Here 12 crystals that contain tellurium are checked one at a time for an elastic constant C33 of 52 GPa, to within 2 GPa, using PET-MAD-S 1.6 in UPET 0.3.1. For reference, the table below gives the volume per atom of the candidates, taken from earlier calculations.

| candidate | structure | volume per atom (Å³) |
|---|---|---|
| Ge2PbTe3 | P-3m1 | 29.41 |
| Mg2Hg2TeSe3 | P3m1 | 29.73 |
| AlAuTe2 | R-3m | 24.45 |
| HgPbTe2 | P4/mmm | 31.99 |
| NbRe3Te4S4 | R3m | 22.15 |
| AgInTe2 | R3m | 34.12 |
| TiTl2CdTe4 | I-42m | 32.77 |
| PtPb3TeSe3 | P4/mmm | 27.50 |
| Mg4TeS3 | P3m1 | 25.10 |
| Ge2SnTe2Se | P3m1 | 28.28 |
| MgPbTeSe | R3m | 27.76 |
| CdHg2Te2S | P3m1 | 32.05 |

We can use a trend seen before in crystals that contain tellurium: a larger volume per atom mostly comes with a lower elastic constant C33. It points to the next candidate.

First up is MgPbTeSe, with an elastic constant C33 of 73 GPa. The last result sits above the target. Next comes Mg2Hg2TeSe3, with its larger volume per atom of 29.73 Å³, and it gives 76 GPa. This time the volume per atom misled, and the result for Mg2Hg2TeSe3 moved away from the target. The search goes on. Since the result is too high, we turn to TiTl2CdTe4, which has a larger volume per atom (32.77 Å³). It gives 50 GPa. This crystal meets the target, and we stop.